Finding the share of Y replaced by Hf that gives YB2 (P6/mmm) a chosen mean nearest-neighbour distance

This section searches for the share of Y replaced by Hf that brings the mean nearest-neighbour distance of YB2 (P6/mmm) to 2.0901 Å, to within 0.0060 Å, using rev-vdW-DF2 calculations in VASP. Calculations can be run only at the settings 0, 33.3, 66.7 and 100 %, so the answer has to be taken from among these values.

A first run is made at 0 %. It gives 2.1647 Å.

The first run used a setting at one end of the available range, and its result was too high. Only settings on one side of it remain, so the next run uses 33.3 %, which gives 2.0915 Å.

The target, 2.0901 Å, is reached within the tolerance, so the search ends.